The aim is a volume per atom of 26.482 Å³ for Zr3HfSe8 (C2/m), within 0.030 Å³. The strain along [100] under uniaxial stress required is searched for with r2SCAN in VASP 6.6.1. No settings other than -1.2, 0, +1.2 and +2.4 % were considered in the runs.

Starting at −1.2 %, a value of 25.862 Å³ is obtained. The result is too low, and stretching a crystal usually gives it more volume. The next setting is therefore +1.2 %, for which 26.268 Å³ is obtained. The target is estimated at about +2.5 % by a straight line through the last two points. A run at +2.4 %, the nearest available setting, gives 26.494 Å³. With this, the tolerance is satisfied. In total, three runs were made.